# Search for a specified Debye temperature in crystals of space group Amm2 that contain antimony

Using PET-OMat-S in UPET 0.3.1, we calculate the Debye temperature of 14 crystals of space group Amm2 that contain antimony one by one until a value of 200.5 K, within 9.0 K, is found. The mean atomic mass, known beforehand for all candidates, is given in the table below.

| candidate | mean atomic mass (u) |
|---|---|
| Mg6AgSb | 46.9 |
| Al4SbAs3 | 56.8 |
| Al4SbAsP2 | 45.8 |
| Na4Au2SbAs | 85.3 |
| Al3GaSb2As2 | 68.0 |
| Na6SbPTe8 | 82.0 |
| B8SbAsP6 | 29.3 |
| In8Ge2Sb4SeS | 103.9 |
| Al3GaSb4 | 79.7 |
| In4SbAsP2 | 89.7 |
| GaB3Sb4 | 73.6 |
| Ba2AlSb | 105.9 |
| Ga3InSbAs3 | 83.8 |
| Ga2In2SbP3 | 73.0 |

The choice of candidates follows a trend from earlier results for crystals of space group Amm2 that contain antimony: a higher mean atomic mass mostly comes with a lower Debye temperature.

1. The calculation begins with In4SbAsP2 and yields 241.5 K.
2. Since the result exceeds the target, the next candidate has a higher mean atomic mass. This is In8Ge2Sb4SeS (103.9 u), which gives 193.8 K.

The search is thus complete after two runs, with this crystal as the result.